The question is at which biaxial strain in the (0001) plane the phonon-limited resistivity at 300 K of Ru (hcp) reaches 5.44 μΩ cm, within 0.05 μΩ cm. Calculations with PBEsol in the unnamed code answer it. The available settings are limited to -3, -2, -1 and 0 %.

The first setting tried is 0 %. The calculation gives 6.10 μΩ cm. With the starting setting at the edge of what is available and its result above the target, the search can only proceed in one direction. It moves to -2 %, where the calculation returns 5.41 μΩ cm. The result falls inside the tolerance. The search is complete.